Among 10 crystals that contain silicon, one with a shear modulus of 49 GPa, within 2 GPa, is sought. Candidates are calculated one at a time with PBE in SIESTA.

Earlier calculations provide the volume per atom of every candidate, listed below.

```
candidate,structure,volume per atom (Å³)
Si3Sn,P3m1,24.243
Mg4SiSnO8,F-43m,10.917
TiSi,NiAs type,17.080
Si3N4,I-43d,9.868
HfPtSi,half-Heusler,18.961
SiGe,Pmma,22.452
Si3Sn,P-4m2,24.268
Co3PtSi4,R3,11.877
NaLiSiH6,F-43m,10.036
SiPb3,P6_3mc,37.737
```

Earlier results for crystals that contain silicon show that a larger volume per atom mostly goes with a lower shear modulus. This guides the choice among the candidates.

1. The first candidate is SiPb3, with a shear modulus of 9 GPa.
2. This is too low, so a crystal with a smaller volume per atom comes next: Si3Sn (P-4m2), with 24.268 Å³. It gives 49 GPa.

With the result inside the tolerance of the target, this crystal is the one sought. The search took two runs.